This section determines the biaxial strain in the (0001) plane at which the density of ScGaO3 (R32) reaches 5.04 g/cm³, within 0.01 g/cm³, using SevenNet-l3i5 calculations in SevenNet 0.13.0. Runs can be carried out at -2.4, -1.2, 0, +1.2 and +2.4 %, and at no other setting.

A first calculation at 0 % yields 4.90 g/cm³.

The value obtained so far is too low. Since stretching a crystal usually lowers its density, the next run uses -1.2 %, which gives 4.97 g/cm³.

A linear estimate from the last two results places the target near -2.4 %. The closest setting available, -2.4 %, yields 5.04 g/cm³.

The target of 5.04 g/cm³ is thereby met within the tolerance, and the search ends after three runs.